**The biaxial strain in the (001) plane at which Sn2TeSe (Amm2) reaches a chosen strain normal to the plane**

The question is which biaxial strain in the (001) plane gives Sn2TeSe (Amm2) a strain normal to the plane of -0.619 %, to within 0.060 %, and it is answered by PBE+rVV10L calculations in VASP. Calculations are available only at -3, -1.5, +1.5 and +3 %, so the answer has to be chosen from among these settings.

Starting at +1.5 %, the result is -0.295 %.

As the value we have is too high, we use the fact that a crystal that is stretched in a plane usually gets thinner across it to decide where to go next. This points to +3 %, for which the calculation gives -0.642 %.

That is close enough to the target, and the search is complete after two runs.